Which of 14 crystals of space group P-6 has a density of 9.6 g/cm³, to within 0.3 g/cm³? Each candidate is calculated in turn with MACE-MPA-0 in MACE. Known values of mean atomic mass for the candidates are as follows.

| candidate | mean atomic mass (u) |
|---|---|
| Zr12AlInCo2Sb2 | 89 |
| TaWMoN3 | 84 |
| LaYBr3Cl3 | 72 |
| TaRuN2 | 78 |
| Ca3Cu3SbAsP | 60 |
| Mn3Co3SbAsP | 63 |
| Pd6Si2Ge | 85 |
| Co3Pd3Si2Ge | 69 |
| Co4AgRh | 74 |
| TaNb2V3C6 | 49 |
| Ti3Ir3Si2Ge | 94 |
| V3Al3N8 | 25 |
| Zr3Sn3P5N3 | 59 |
| Ti3CrW2N6 | 54 |

The choice is guided by earlier results for crystals of space group P-6: in these, the density is mostly higher where the mean atomic mass is higher.

TaWMoN3 is tried first and gives 12.9 g/cm³. The value is above the target. The next candidate has a lower mean atomic mass: Mn3Co3SbAsP, at 63 u, which gives 7.9 g/cm³. Drawing a straight line through the two latest results gives a mean atomic mass of about 70 u. Co3Pd3Si2Ge, with 69 u, is the nearest of those remaining and gives 8.9 g/cm³. The result falls short of the target, so a crystal with a higher mean atomic mass is needed. Co4AgRh, with 74 u, gives 9.6 g/cm³. The search is complete after four runs, as this is the crystal sought.